The aim was a volume per atom of 24.779 Å³ for CaSe2 (I4/mmm), within 0.040 Å³, by adjusting the strain along [001] under uniaxial stress. All runs were PBEsol+D3 calculations in SIESTA. Bear in mind that the only settings available for runs are 0, +1, +2 and +3 %.

At 0 %, the starting point, the result was 24.067 Å³. So far the value had come out too low. As stretching a crystal usually gives it more volume, the sensible next step was +1 %, and that run gave 24.306 Å³. Fitting a straight line to the last two runs points to about +3.0 %. The run at +3 %, as close to that as the settings allow, gave 24.797 Å³. That falls within the tolerance, so no further runs were needed.

I've listed every run below in the order it was carried out.

| strain (%) | volume per atom (Å³) |
|---|---|
| 0 | 24.067 |
| 1 | 24.306 |
| 3 | 24.797 |